## Locating a target bulk modulus among crystals of space group Amm2

Suppose we need a crystal with a bulk modulus of 149.7 GPa, within 4.0 GPa, from a set of 11 crystals of space group Amm2. Calculations with PET-OMat-S in UPET are done for one candidate after another.

The table below lists the volume per atom of each candidate, taken from earlier calculations.

| candidate | volume per atom (Å³) |
|---|---|
| Al3NiCuPt | 13.38 |
| Al11Cd | 17.17 |
| ZrNbAg2 | 18.84 |
| TiPN3 | 13.00 |
| ScZr5GaTe2 | 21.92 |
| CoPd5Si2Ge | 14.28 |
| Al11In | 17.48 |
| In12FeOs3 | 22.82 |
| ZrWSi2Ge2 | 15.91 |
| Mn3Ru3Ge2 | 13.56 |
| Zn3GaNi3Pb | 14.61 |

The choice is guided by a trend seen in earlier results for crystals of space group Amm2: a larger volume per atom mostly comes with a lower bulk modulus.

A first calculation for TiPN3 yields a bulk modulus of 176.7 GPa. The value lies above the target, so the next candidate should have a larger volume per atom. We choose ZrWSi2Ge2 (15.91 Å³) and obtain 136.2 GPa. A linear estimate from the last two results suggests a volume per atom near 14.94 Å³. The closest remaining candidate is Zn3GaNi3Pb, at 14.61 Å³, which yields 89.1 GPa. Against expectation, Zn3GaNi3Pb moved away from the target, a reminder that the volume per atom is only a rough guide. Being below the target, this points to a smaller volume per atom, so we try Al3NiCuPt at 13.38 Å³. It yields 151.1 GPa. This is the crystal that was sought, so the search ends here.